Finding the biaxial strain in the (0001) plane that gives Ni3PtRu3Ge4 (P3m1) a chosen mean nearest-neighbour distance

At what biaxial strain in the (0001) plane does the mean nearest-neighbour distance of Ni3PtRu3Ge4 (P3m1) come to 2.4142 Å, give or take 0.0010 Å? This search answers the question with PBEsol calculations run in VASP 6.6.1. Runs are available at -2.25, -1.5, -0.75 and 0 % and at no other settings.

We begin at -1.5 % and obtain 2.4005 Å.

The value obtained so far is too low. Since stretching a crystal usually moves its atoms apart, the next run uses 0 %, which gives 2.4149 Å.

The result is close enough to the target of 2.4142 Å, and no further runs are needed.